For CrB2 (P6/mmm), the mean nearest-neighbour distance depends on the pressure. This search finds the pressure that gives a mean nearest-neighbour distance of 1.8678 Å, within 0.0020 Å. The calculations are done with MACE-MPA-0 in MACE 0.3.16. Calculations are restricted to the settings 0, 4, 8 and 16 GPa.

The search starts at 0 GPa. The result is 1.9010 Å.

The current value is too high. It is known that pressure usually brings the atoms closer together. The search therefore moves to 4 GPa, which gives 1.8919 Å.

A linear estimate from the last two runs puts the target near 14.6 GPa. The closest setting that can be used is 16 GPa. It gives 1.8678 Å.

The result is close enough to the target. The search finishes after three runs.